One of 9 crystals that contain calcium is wanted whose formation energy is -1.3036 eV/atom within 0.0600 eV/atom. The formation energy comes from SevenNet-0 runs in SevenNet 0.13.0, one crystal per run.

Previous calculations provide the volume per atom for each candidate, shown in the table.

| candidate | structure | volume per atom (Å³) |
|---|---|---|
| Ca4As2S | P3m1 | 36.73 |
| CaMgAsCl | Pmm2 | 25.24 |
| Ca2HfSnO6 | Fm-3m | 13.61 |
| Ca2TeO | R-3m | 22.88 |
| Sr2Ca4GeSnO2 | Cmmm | 23.76 |
| Ca3Ag3AsP2 | P-6 | 20.74 |
| Ba2SrCaO8 | Immm | 15.60 |
| Ca2TiSnO6 | P4/mmm | 12.61 |
| Ca3MgOF6 | Pmn2_1 | 13.95 |

In earlier results for crystals that contain calcium, volumes per atom and formation energies mostly rise together: a larger volume per atom, a higher formation energy. The selection follows this trend.

Starting with Ca4As2S, the formation energy comes out at -1.1066 eV/atom. Since that is too high, CaMgAsCl, with a smaller volume per atom of 25.24 Å³, is next. Result: -1.2875 eV/atom. The crystal fits the target -1.3036 eV/atom. The search is finished.